Problem: find a crystal among 12 crystals that contain vanadium with a formation energy of -0.302 eV/atom, within 0.030 eV/atom. Method: calculate the formation energy with PBE+D3(BJ) in GPAW, candidate by candidate.

We already know the mean atomic mass of each candidate. The values are these:

| candidate | structure | mean atomic mass (u) |
|---|---|---|
| NbVSe2S2 | P-6m2 | 61.0 |
| HfVSe2S2 | P-3m1 | 75.2 |
| Nb3VSe4S4 | P3m1 | 64.5 |
| TiVTe2S2 | P3m1 | 69.7 |
| VGaSe2S2 | Pm | 57.1 |
| VPtSe4 | P2/m | 93.7 |
| ScVAs2I2 | Cm | 83.3 |
| VCrS4 | P2/m | 38.5 |
| VSBrCl | Imm2 | 49.6 |
| VSn4SeS9 | P3m1 | 59.6 |
| ScVCl8 | P2 | 37.9 |
| VPd2Te4Se2 | P3m1 | 103.6 |

Earlier results for crystals that contain vanadium show that those with a higher mean atomic mass mostly have a higher formation energy. This guides the choice. We begin with NbVSe2S2. Its formation energy comes out as -0.883 eV/atom. Too low. A higher mean atomic mass should help, so the next candidate is VPtSe4, with a mean atomic mass of 93.7 u. It gives -0.431 eV/atom. The linear estimate from the last two results is a mean atomic mass of about 103.0 u. Of the crystals left, VPd2Te4Se2, at 103.6 u, is nearest, and it gives -0.287 eV/atom. The search is therefore complete after three runs, and this crystal is the answer.